## Screening crystals that contain gallium for a target maximum zone-centre phonon frequency without LO shift

The task is to find, among 12 crystals that contain gallium, a crystal with a maximum zone-centre phonon frequency without LO shift of 287.72 cm⁻¹. The tolerance is 20.00 cm⁻¹. The calculations use PBE in VASP, one candidate at a time. Earlier calculations give the mean nearest-neighbour distance of each candidate. The table lists them.

| candidate | mean nearest-neighbour distance (Å) |
|---|---|
| AlGa2Cu3O6 (C2/m) | 1.90 |
| ScGaCu2O4 (P-3m1) | 1.91 |
| Y2GaInO6 (P-6m2) | 2.08 |
| Ga3InN4 (P-43m) | 2.01 |
| ScAl2GaO6 (R3) | 1.92 |
| ScGa2N3 (P6_3mc) | 1.99 |
| GaN (R-3m) | 1.77 |
| LiGa3 (Cu3Au type) | 2.88 |
| AlGaInAs3 (Imm2) | 2.52 |
| GaAlAs2 (P-4m2) | 2.48 |
| Al2GaInSb4 (Cm) | 2.71 |
| AlGa2SbAs2 (I-4m2) | 2.53 |

Earlier results for crystals that contain gallium help here. In them, mean nearest-neighbour distance and maximum zone-centre phonon frequency without LO shift mostly move in opposite directions. The choice of candidate follows from this.

1. The search begins with Ga3InN4, which gives 630.40 cm⁻¹.
2. This result is too high. A crystal with a larger mean nearest-neighbour distance is tried next. That is Al2GaInSb4, with a mean nearest-neighbour distance of 2.71 Å. It gives 300.12 cm⁻¹.

The value meets the target of 287.72 cm⁻¹. The search ends with this crystal.